Which of 9 crystals of space group Pmmm has a density of 5.405 g/cm³, within 0.200 g/cm³? To find out, we calculate the density with PBE in Quantum ESPRESSO 7.5, one candidate at a time.

The mean atomic mass is already known for every candidate and is listed in the table below.

| candidate | mean atomic mass (u) |
|---|---|
| InCuAu2 | 143.1 |
| ZnAlCuP2 | 43.6 |
| SiGe2SnO8 | 35.0 |
| ZrWSi2 | 82.8 |
| Si2GeSnO8 | 31.3 |
| Ti2NbVO8 | 30.6 |
| ZrTi2VSi4 | 43.8 |
| ZrHfTi2N4 | 52.7 |
| NiPd3Si8 | 50.2 |

Among crystals of space group Pmmm, earlier results show that the density is mostly higher when the mean atomic mass is higher. This guided which candidate we tried.

The calculation for ZrHfTi2N4, the first candidate, gives 8.024 g/cm³.

Since we are above the target, we look for a lower mean atomic mass. For Ti2NbVO8 it is 30.6 u, and the result is 4.668 g/cm³.

If the result changes linearly with the mean atomic mass through the last two points, the target lies at about 35.5 u. We therefore take SiGe2SnO8, whose mean atomic mass of 35.0 u is the closest left, and get 5.788 g/cm³.

The result is above the target. Following the rule of thumb, we turn to a lower mean atomic mass and try Si2GeSnO8 (31.3 u), which gives 5.425 g/cm³.

With this result the crystal meets the requirement, and the search stops.